The aim is to find, by calculation with PET-MAD-S 1.6+D3(BJ) in UPET, the biaxial strain in the (111) plane for which the mean nearest-neighbour distance of GaSb (zinc blende) equals 2.6298 Å within 0.0040 Å. Calculations are available at -1.2, 0, +1.2 and +2.4 % and at no other settings.

We begin at 0 %, where the calculation yields 2.6422 Å. So far the result is too high. It is known that stretching a crystal usually moves its atoms apart, and this points the search toward −1.2 %. The value there is 2.6227 Å. No available setting meets the target of 2.6298 Å within the tolerance. It lies between the results for −1.2 % and 0 %, which are neighbours, and the nearer one is −1.2 %, giving 2.6227 Å. Joining the two results by a straight line gives about −0.8 %.